The aim is to find which of 15 crystals of three elements has a maximum zone-centre phonon frequency without LO shift of 127.3 cm⁻¹, to within 30.0 cm⁻¹. The maximum zone-centre phonon frequency without LO shift is calculated for one candidate at a time with PET-OMat-S+D3(BJ) in UPET. The mean atomic mass is already known for every candidate and is listed below.

| candidate | structure | mean atomic mass (u) |
|---|---|---|
| AlB5P6 | Amm2 | 22.24 |
| BiSbSe3 | C2/m | 113.53 |
| Al3Ga5Te8 | P3m1 | 90.65 |
| BiSbTe3 | Cm | 142.71 |
| VBiC2 | R3m | 70.99 |
| TaReS4 | Pm | 82.57 |
| ZnCdO2 | P3m1 | 52.45 |
| InBiSe3 | C2/m | 112.14 |
| Sc2Si2O7 | C2/m | 23.46 |
| La2Se2S | P-6m2 | 93.56 |
| CsHgSb | P6_3/mmc | 151.75 |
| GaInS3 | Cmc2_1 | 56.14 |
| Mg2AsI | R3m | 62.61 |
| CaTiO3 | cubic perovskite | 27.19 |
| ZrHfSe4 | C2/m | 97.60 |

The choice is guided by earlier results for crystals of three elements, in which a higher mean atomic mass usually accompanies a lower maximum zone-centre phonon frequency without LO shift.

Starting with GaInS3 gives a maximum zone-centre phonon frequency without LO shift of 377.1 cm⁻¹. The result lies above the target. The next choice, Al3Ga5Te8, has a higher mean atomic mass of 90.65 u and gives 382.7 cm⁻¹. Al3Ga5Te8 does not follow the expected trend: its result is further from the target. The mean atomic mass alone is therefore not a reliable guide, and the search carries on. With the value above the target, a candidate with a higher mean atomic mass is needed, and BiSbSe3 (113.53 u) gives 193.1 cm⁻¹. This is too high, so a crystal with a higher mean atomic mass comes next: BiSbTe3, whose mean atomic mass is 142.71 u. It gives 154.6 cm⁻¹. This crystal is therefore the one being looked for.